There are 12 crystals that contain sulfur to choose from. We want one whose density is 4.132 g/cm³, to within 0.080 g/cm³. The density is calculated for each candidate in turn, with UPET 0.3.1 at the PET-OMat-S+D3(BJ) level. Each candidate comes with a known mean atomic mass, shown here.

```
candidate    structure  mean atomic mass (u)
CaZn2SeS2         P3m1                    52
Ga4Te3S           P3m1                    87
Al2In4Se3S3         Cm                    71
MnReS4             P-1                    62
Zn2BeSe2S         Imm2                    55
Ga2S3            P-3m1                    47
CuBiSCl2          Cmcm                    75
TiSnSe2S2         P3m1                    65
Mo4Se7S             Cm                    81
ZnS               P3m1                    49
CdS               P3m1                    72
Zr2Hf3SeS9          Cm                    72
```

The choice is guided by earlier results for crystals that contain sulfur. They show that a higher mean atomic mass mostly comes with a higher density. For CdS, the first candidate, we get 4.761 g/cm³. Too high. We move to a lower mean atomic mass and try MnReS4 (62 u). The result is 6.116 g/cm³. With MnReS4, the value moved away from the target. This shows that the mean atomic mass is only a rough guide. Since the value is too high, we look for a lower mean atomic mass. Ga2S3 has 47 u. It gives 4.181 g/cm³. This is the crystal the search was after. It took three runs to find it.